### Finding the strain along [0001] under uniaxial stress that gives ZnGeN2 (R3m) the mean nearest-neighbour distance we want

The question here is simple: which strain along [0001] under uniaxial stress gives ZnGeN2 (R3m) a mean nearest-neighbour distance of 1.8999 Å, to within 0.0006 Å? We answer it step by step with PBE calculations in CP2K 2026.2. Runs are possible at -2, -1, 0, +1 and +2 %, and at no other settings in between or beyond these.

The first run, at -1 %, gives 1.8967 Å.

At the moment the value is too low. It helps to recall that stretching a crystal usually moves its atoms apart. Following this, we choose +1 %, and the result is 1.9026 Å.

A straight line through the last two runs reaches the target at about +0.1 %. The nearest setting available is 0 %, which gives 1.8996 Å.

That is close enough to the target of 1.8999 Å, and we can stop.